The question is at which biaxial strain in the (11-20) plane the band gap of GaN (wurtzite) reaches 1.89 eV, within 0.03 eV. I approached it with PBE calculations in FLEUR. Structural relaxation was carried out separately, with LDA, prior to these calculations. Calculations can only be run at the following settings: 0, +1.2, +2.4 and +3.6 %.

At 0 %, the calculation gives 2.11 eV.

Since the starting point was an extreme setting and the result was too high, the search can only move in one direction. The next candidate is +1.2 %, and it yields 1.90 eV. This lies within the tolerance, so the search ends here.